## Screening crystals of space group Pmmm for a target volume per atom

Using SevenNet with SevenNet-0, I determine which of 16 crystals of space group Pmmm has a volume per atom of 33.19 Å³, to within 0.70 Å³, by calculating one candidate after another.

The mean atomic mass is already known for each candidate:

| candidate | mean atomic mass (u) |
|---|---|
| KNaTaNbO6 | 43.2 |
| Y2ScInN4 | 49.2 |
| BaSrZrSnO6 | 53.1 |
| NaZnHF2 | 25.5 |
| Si2GeSnO8 | 31.3 |
| FeCoPt2 | 126.2 |
| MnZnNiRh | 70.5 |
| Ca6As2Br3Cl3 | 52.6 |
| YHfC4 | 52.6 |
| HfTi2SiO8 | 35.9 |
| Co2NiPt | 92.9 |
| ZrGe3O8 | 36.4 |
| Sr3HfF10 | 45.1 |
| ZrGeO4 | 38.0 |
| CoNi3Si8 | 38.3 |
| Sn3Pb3Te5S | 137.3 |

Earlier results for crystals of space group Pmmm show that those with a higher mean atomic mass mostly have a larger volume per atom. I use this to guide the choice of the next candidate.

I start with NaZnHF2. Its volume per atom comes out as 11.44 Å³. The last value is too low. I continue with Sn3Pb3Te5S, whose mean atomic mass of 137.3 u is higher, and get 32.93 Å³. The result is close enough to 33.19 Å³, so this crystal is my answer.